Target: a Debye temperature of 290.5 K for Ta (bcc), with a tolerance of 10.0 K. The setting to vary is the share of Ta replaced by Fe, and the calculations use PBEsol in VASP 6.6.1. We can only run the calculations at 0, 25, 50, 75 and 100 %.

First setting: 75 %. Result: 407.7 K. That is too high. One run does not show which way to go, so a second run follows at 50 %. It gives 318.2 K. The last step went the right way but not far enough, so we go further, to 0 %. It gives 253.0 K. Following a straight line through the two latest results, the target should lie near 29 %. The run at 25 %, the nearest setting, gives 293.0 K. The value lies within the tolerance of the target, so no further runs are needed.